The share of Se replaced by S at which the Debye temperature of HgSe (zinc blende) reaches 178 K, within 2 K, is sought here by calculations with Stillinger-Weber in LAMMPS. The settings considered here are restricted to 0, 25, 50, 75 and 100 %.

An initial run is made at 100 % and results in 203 K. Since the result at the outermost setting already exceeded the target, only settings on one side were left. The calculation was then repeated with 50 %, which gave 183 K.

The last step went in the right direction but not far enough, so 25 % is tried next. It gives 174 K. The target of 178 K lies between the results for the neighbouring settings 25 % and 50 %, but neither result falls within the tolerance. The closest is 25 %, with 174 K. Linear interpolation between the two results places the target at about 36 %.